At which thickness of a film with (001) faces does the density of states near the Fermi level of Ru (fcc) reach 1.671 states/eV per atom, within 0.020 states/eV per atom? This is answered by calculations with PBEsol in VASP 6.6.1. The possible settings for a run are limited to 5.6, 9.4, 13.2 and 16.9 Å, so the answer has to be found among these values.

Run 1 is made at 16.9 Å. It gives 1.276 states/eV per atom.

At the outer end of the range, the first run fell short of the target. This leaves one direction open, and the protocol continues with 9.4 Å. The value obtained there is 1.470 states/eV per atom.

The value moved toward the target but did not reach it. Going further, to 5.6 Å, gives 1.682 states/eV per atom.

The result lies close enough to the target of 1.671 states/eV per atom, and the search stops after three runs.